**Which of the crystals that contain gallium has the Grüneisen parameter I am after**

Goal: among 14 crystals that contain gallium, one with a Grüneisen parameter of 1.31, within 0.07. I run PBEsol in VASP on the candidates one after the other.

From earlier calculations I already have the Debye temperature of each candidate:

| candidate | elastic Debye temperature (K) |
|---|---|
| Ti3GaN4 (Pm-3m) | 761.14 |
| GaAl3N4 (I-42m) | 806.11 |
| Ga3InSb4 (P-4m2) | 229.02 |
| TiGa3N4 (Pm-3m) | 641.42 |
| AlGa3P4 (P-4m2) | 451.36 |
| Al3GaO6 (R3) | 866.62 |
| AlGaInSb3 (Imm2) | 237.77 |
| ScGaIn2N4 (R-3m) | 561.05 |
| Ga2AsN (P-4m2) | 383.52 |
| YGa (Cmcm) | 328.06 |
| GaCuS2 (I-42d) | 368.02 |
| GaInP2 (R3m) | 348.40 |
| AlGaHgS4 (I-4) | 264.76 |
| Ga2IrRu (Heusler) | 394.34 |

From what I have seen before for crystals that contain gallium, the Debye temperature and the Grüneisen parameter tend to rise together. I pick candidates on that basis. The first candidate is Ga3InSb4, and its Grüneisen parameter comes out as 0.71. To bring the value up I chose Ga2IrRu, whose Debye temperature of 394.34 K is higher. Its result is 2.32. Linear estimate: Debye temperature about 290.63 K. Nearest remaining: AlGaHgS4, 264.76 K. Result: 0.62. A straight line through the last two results puts the target at a Debye temperature of about 317.35 K. Among those left, YGa comes nearest (328.06 K), and it gives 1.32. That matches 1.31 within tolerance, so I have my crystal.